Task: among 15 crystals of two elements, find one with a minimum direct gap of 4.10 eV, within 0.20 eV. The minimum direct gap is calculated one candidate at a time with HSE06 in VASP 6.6.1. These calculations used structures already relaxed with r2SCAN. For all candidates, the mean atomic mass is available beforehand:

| candidate | mean atomic mass (u) |
|---|---|
| Si5Ge (P-6m2) | 35.51 |
| FeF2 (rutile) | 31.28 |
| Si5Ge7 (P3m1) | 54.07 |
| GeC (R3m) | 42.32 |
| GeSe (rock salt) | 75.80 |
| HfSe2 (I-42d) | 112.14 |
| In3Ru (P4_2/mnm) | 111.38 |
| TiO2 (P4_2/nmc) | 26.62 |
| SiGe9 (I-4m2) | 68.18 |
| Si3Sn5 (Cm) | 84.73 |
| RuP4 (P2_1/c) | 44.99 |
| TiO2 (P2_1/c) | 26.62 |
| InS (I4/mmm) | 73.44 |
| BeSe (zinc blende) | 43.99 |
| Na3Sb (P6_3/mmc) | 47.68 |

The choice rests on earlier results for crystals of two elements. There, the minimum direct gap is mostly smaller where the mean atomic mass is higher.

First up: In3Ru. Result: 1.13 eV.

Too low. A crystal with a lower mean atomic mass comes next: SiGe9, at 68.18 u. It gives 0.98 eV.

The rule of thumb fails for SiGe9, whose result drifted from the target. More than mean atomic mass is at work. To bring the value up, the next candidate has a lower mean atomic mass: TiO2 (P4_2/nmc) (26.62 u). It returns 4.10 eV.

The search ends here, after three runs. This crystal is the one sought.